Here the question is which of 9 films with (111) faces that contain palladium reaches a surface energy of 0.9 J/m², give or take 0.1 J/m². The surface energy is computed for one candidate at a time, with MACE-MPA-0 in MACE. For each candidate, the mean nearest-neighbour distance is available from earlier calculations:

| candidate | crystal structure | film | mean nearest-neighbour distance (Å) |
|---|---|---|---|
| Fe3Pd(111) | Cu3Au type | 6.5 Å | 2.5699 |
| Pd(111) | fcc | 13.4 Å | 2.7998 |
| Ag3Pd(111) | Cu3Au type | 7.1 Å | 2.8615 |
| FePd3(111) | Cu3Au type | 11.2 Å | 2.7100 |
| PdPt3(111) | Cu3Au type | 9.1 Å | 2.7910 |
| Ni3Pd(111) | Cu3Au type | 6.3 Å | 2.5051 |
| TiPd3(111) | Cu3Au type | 4.5 Å | 2.5370 |
| PdRu3(111) | Cu3Au type | 13.1 Å | 2.6354 |
| PdTe2(111) | Pa-3 | 3.8 Å | 2.8628 |

Earlier results for films with (111) faces that contain palladium show that those with a larger mean nearest-neighbour distance mostly have a lower surface energy, and we use this to guide the choice. The search begins with PdPt3(111), for which the surface energy is 1.6 J/m². The result lies above the target, so we pick PdTe2(111), whose mean nearest-neighbour distance of 2.8628 Å is larger. Its result is 0.4 J/m². From a straight line through the two most recent results, the target corresponds to a mean nearest-neighbour distance of about 2.8329 Å. The closest remaining crystal is Ag3Pd(111) (2.8615 Å), with a result of 0.8 J/m². This matches the target of 0.9 J/m² within the tolerance, so this crystal is the one we were looking for, found after three runs.